We sought, among 11 crystals that contain gallium, a crystal with a minimum direct gap of 1.456 eV, within 0.090 eV. The minimum direct gap was calculated for one candidate at a time with PBEsol in Quantum ESPRESSO 7.5. Prior to these calculations, the geometries were optimised with PBE.

The candidates and their known mean atomic mass are as follows.

<table>
<tr><th>candidate</th><th>structure</th><th>mean atomic mass (u)</th></tr>
<tr><td>Ga2AsP</td><td>P3m1</td><td>61.34</td></tr>
<tr><td>GaIn2P3</td><td>P3m1</td><td>65.38</td></tr>
<tr><td>BaGaCuF6</td><td>P312</td><td>42.73</td></tr>
<tr><td>Al3Ga3In2N8</td><td>Pm</td><td>39.49</td></tr>
<tr><td>ScGaN2</td><td>Pmmn</td><td>35.67</td></tr>
<tr><td>GaAlN2</td><td>Cm</td><td>31.18</td></tr>
<tr><td>BaNaGaF6</td><td>P312</td><td>38.23</td></tr>
<tr><td>VGaO4</td><td>Pmc2_1</td><td>30.78</td></tr>
<tr><td>Ga6P5N</td><td>C222</td><td>48.93</td></tr>
<tr><td>YAl4GaN6</td><td>Cm</td><td>29.22</td></tr>
<tr><td>ScGaN2</td><td>R-3m</td><td>35.67</td></tr>
</table>

Earlier results for crystals that contain gallium show that those with a higher mean atomic mass mostly have a smaller minimum direct gap, and this trend was used to guide the choice of candidates.

Starting with BaGaCuF6, the calculated minimum direct gap is 0.521 eV. As the result falls short of the target, we turned to ScGaN2 (Pmmn), whose mean atomic mass is lower (35.67 u). The calculated value is 1.458 eV. Its value matches the target of 1.456 eV within the tolerance, so this is the crystal being looked for.